The task is to identify, among 10 crystals of space group R3, a crystal whose formation energy equals −1.97 eV/atom within 0.09 eV/atom. Calculations are performed with LDA in CP2K 2026.2 for one candidate at a time.

For each candidate, the volume per atom is already known from previous calculations, as the table shows.

<table>
<tr><th>candidate</th><th>volume per atom (Å³)</th></tr>
<tr><td>ScFeBi2O6</td><td>12.65</td></tr>
<tr><td>LaYI6</td><td>41.76</td></tr>
<tr><td>Ge7Sn</td><td>21.24</td></tr>
<tr><td>GaIn3O6</td><td>11.73</td></tr>
<tr><td>LaAlGa2O6</td><td>10.61</td></tr>
<tr><td>AlGaO3</td><td>9.31</td></tr>
<tr><td>TiCd2SnO6</td><td>12.06</td></tr>
<tr><td>ScAlSnPbO6</td><td>11.56</td></tr>
<tr><td>AlGa2InS6</td><td>18.30</td></tr>
<tr><td>Mg2SiGeSe6</td><td>21.35</td></tr>
</table>

Earlier results for crystals of space group R3 show that those with a larger volume per atom mostly also have a higher formation energy, and this guides the choice of the next candidate.

As the first candidate we take LaAlGa2O6. Its formation energy comes out at −2.74 eV/atom. Since the result lies below the target, we turn to a crystal with a larger volume per atom, namely AlGa2InS6 at 18.30 Å³. It gives −0.82 eV/atom. From the last two results on a straight line, the target lies at about 13.69 Å³ in volume per atom. The run on ScFeBi2O6 (12.65 Å³) gives −1.96 eV/atom. The crystal therefore matches the target within the tolerance and is the one the search was looking for.